The shear strain between [100] and [001] that gives InTlTe2 (I4/mcm) a chosen mean nearest-neighbour distance

For InTlTe2 (I4/mcm), the mean nearest-neighbour distance depends on shear strain between [100] and [001]. The aim is a value of 3.0603 Å, within 0.0003 Å. The calculations are done with PBE in VASP. The settings at which a calculation may be performed are restricted to 0, +1.5, +3 and +4.5 %.

The first run is at +3 %. It gives 3.0539 Å.
The result falls short of the target. A second run is needed to find the direction. At +4.5 % the value is 3.0469 Å.
A straight line through the last two runs reaches the target at about +1.6 %. The nearest available setting is +1.5 %. It gives 3.0595 Å.
The result came closer to the target. The next run moves further, to 0 %. It yields 3.0602 Å.
This is within the tolerance. The search ends here.